# Screening of films with (11-20) faces for a target ionisation energy

Target: an ionisation energy of 5.4 eV, within 0.1 eV, among 13 films with (11-20) faces. Each candidate is calculated separately with optB88-vdW in CP2K. Structures: relaxed with r2SCAN prior to the calculations reported here.

For each candidate, the band gap from earlier calculations is as follows.

```
candidate	crystal structure	film	band gap (eV)
ZnCd4Te5(11-20)	R3m	9.1 Å	1.55
GaInAs2(11-20)	R3m	8.3 Å	0.94
GaCuO2(11-20)	R-3m	7.4 Å	0.52
InBP2(11-20)	R3m	7.3 Å	0.69
Sr2Au2AsP(11-20)	P-6m2	8.8 Å	0.42
SrBi2O6(11-20)	P-31m	5.6 Å	0.92
Al4PN3(11-20)	P3m1	6.5 Å	1.59
Al3In2P5(11-20)	R3m	6.0 Å	0.71
Al2GaAsP2(11-20)	P3m1	5.9 Å	0.55
NaSbO3(11-20)	R-3	5.3 Å	2.34
Cs2O(11-20)	R-3m	8.2 Å	0.69
CdSnAs2(11-20)	R-3m	4.0 Å	1.26
TaSiC2(11-20)	R3m	6.4 Å	0.23
```

In earlier results for films with (11-20) faces, band gap and ionisation energy mostly rise together, with a larger band gap corresponding to a higher ionisation energy. Candidates are chosen accordingly.

1. GaInAs2(11-20) is taken first. Result: 5.1 eV.
2. Below target, so the next choice is CdSnAs2(11-20), with a larger band gap of 1.26 eV. It yields 5.3 eV.

This meets the target within the tolerance, and the search among the crystals ends here.